The search concerns 9 crystals of three elements. The aim is to find one with a maximum zone-centre phonon frequency without LO shift of 201.6 cm⁻¹ ± 20.0 cm⁻¹, calculating the candidates one at a time with MACE-MPA-0 in MACE. Known values of mean atomic mass for the candidates are listed below.

<table>
<tr><th>candidate</th><th>structure</th><th>mean atomic mass (u)</th></tr>
<tr><td>La3ScO6</td><td>Cm</td><td>56</td></tr>
<tr><td>Li7InO4</td><td>C2/m</td><td>19</td></tr>
<tr><td>LiBiO3</td><td>C2/c</td><td>53</td></tr>
<tr><td>TiNb3Co8</td><td>P-4m2</td><td>67</td></tr>
<tr><td>LaAuSe2</td><td>Pnnm</td><td>123</td></tr>
<tr><td>B2SbN3</td><td>Cm</td><td>31</td></tr>
<tr><td>Y4AlN5</td><td>R-3m</td><td>45</td></tr>
<tr><td>GdAl3Ni</td><td>I4mm</td><td>59</td></tr>
<tr><td>V5P4Br4</td><td>Cm</td><td>54</td></tr>
</table>

For crystals of three elements, earlier results indicate that the maximum zone-centre phonon frequency without LO shift is mostly lower where the mean atomic mass is higher. This serves as a guide.

The first candidate is Li7InO4. Its maximum zone-centre phonon frequency without LO shift comes out as 808.1 cm⁻¹. The value lies above the target. Next comes TiNb3Co8, which has a higher mean atomic mass, namely 67 u, and gives 331.2 cm⁻¹. The result exceeds the target. The next candidate should have a higher mean atomic mass, and LaAuSe2, at 123 u, is chosen. It yields 214.9 cm⁻¹. This crystal is the one sought, and the search ends.